Here 9 crystals that contain silver are screened for a shear modulus of 14.07 GPa, with a tolerance of 0.80 GPa, by calculating one candidate after the other with PBE in GPAW. The candidates and their formation energies, as obtained in earlier calculations, are as follows:

| candidate | formation energy (eV/atom) |
|---|---|
| Ni2AgSn (Heusler) | -0.044 |
| AgAu (R-3m) | -0.046 |
| BaAgBi (P6_3/mmc) | -0.678 |
| Cs2InAgBr6 (Fm-3m) | -1.255 |
| NbAg3S4 (P-43m) | -0.508 |
| NaAgCl2 (P4/mmm) | -1.155 |
| CdAg (CsCl type) | -0.065 |
| NaLi4Ag3S4 (P-43m) | -0.794 |
| CeCuAgGe2 (I-4m2) | -0.416 |

For crystals that contain silver, earlier results show that the shear modulus is mostly higher where the formation energy is higher, so the search follows that trend.

For the first candidate, Cs2InAgBr6, the calculated shear modulus is 3.94 GPa. The result is too low, so a crystal whose formation energy is higher comes next. That is NaLi4Ag3S4 (-0.794 eV/atom), which gives 17.22 GPa. Being too high, this calls for a candidate with a formation energy that is lower. NaAgCl2, at -1.155 eV/atom, gives 11.22 GPa. Going by the results so far and the rule that guided the search, the crystal we want should have a formation energy somewhere between -1.155 eV/atom and -0.794 eV/atom, but none of the candidates still untried falls in that range. The closest result came from NaAgCl2, at 11.22 GPa, so this is where the search ends after three runs.